The thickness of a hydrogen-capped film with (11-20) faces is varied until the ionisation energy of SiGe3 (R3m), calculated with HSE06@PBE in GPAW 26.7.0, lies within 0.010 eV of 4.688 eV. The crystal structures come from an earlier relaxation with LDA. The choice is limited to 5.9, 7.9, 9.8 and 11.8 Å, since runs are possible only there.

The first result, at 9.8 Å, is 4.731 eV.

The value is too high. With one run the direction is unknown, so a second is made at 7.9 Å, giving 4.814 eV.

Reversing direction, a run at 11.8 Å gives 4.685 eV.

The target is reached at 11.8 Å, where the value is 4.685 eV.

The complete set of runs, in chronological order, is given in the table.

| thickness (Å) | ionisation energy (eV) |
|---|---|
| 9.8 | 4.731 |
| 7.9 | 4.814 |
| 11.8 | 4.685 |